# ZrTiSi4 (Amm2): finding the biaxial strain in the (001) plane that gives the wanted density

This entry records a search over biaxial strain in the (001) plane for ZrTiSi4 (Amm2). The target is a density of 4.492 g/cm³, within 0.004 g/cm³, and each run is a PBE calculation in VASP. The available runs cover -0.5, 0, +0.5 and +1 % and nothing in between.

Starting at 0 %, I obtain 4.464 g/cm³. At this point the value was too low, and it is known that stretching a crystal usually lowers its density. Following that, I tried −0.5 %, which gave 4.490 g/cm³. This lies close enough to the target of 4.492 g/cm³, and I stopped after two runs.